Which of 14 crystals that contain magnesium has a volume per atom of 13.0 Å³, to within 0.9 Å³? To answer this, the volume per atom is calculated candidate by candidate with PBE, using the unnamed plane-wave code. The table below gives the known mean atomic mass of all candidates.

| candidate | mean atomic mass (u) |
|---|---|
| Mg7Se (I4/mmm) | 31.1 |
| MgH2 (Immm) | 8.8 |
| MgNiTe2 (P-3m1) | 84.5 |
| Mg4CdS3 (P-3m1) | 38.2 |
| MgH (rock salt) | 12.7 |
| MgZn4O (P-3m1) | 50.3 |
| MgGa2S5 (P6/mmm) | 40.5 |
| MgBe2SO2 (P4/mmm) | 17.7 |
| MgI2 (P4/mmm) | 92.7 |
| Mg5CdTe6 (P-4m2) | 83.3 |
| MgRe3 (Fm-3m) | 145.7 |
| Mg3ZrN3 (Immm) | 29.5 |
| Mg3Cd2Te3 (I4/mmm) | 85.1 |
| MgSn2N2 (R-3m) | 57.9 |

Since earlier results for crystals that contain magnesium show a larger volume per atom mostly accompanying a higher mean atomic mass, this relation serves as a guide in the search.

The calculation for Mg4CdS3, the first candidate, yields 19.8 Å³. Because the last result is too high, we move to MgH, whose mean atomic mass of 12.7 u is lower. The calculation yields 11.8 Å³. The straight line through the last two results hits the target near 16.5 u in mean atomic mass. Of the crystals left, MgBe2SO2 is nearest, with 17.7 u. It comes out at 13.1 Å³. This crystal thus meets the target within the tolerance, which concludes the search after three runs.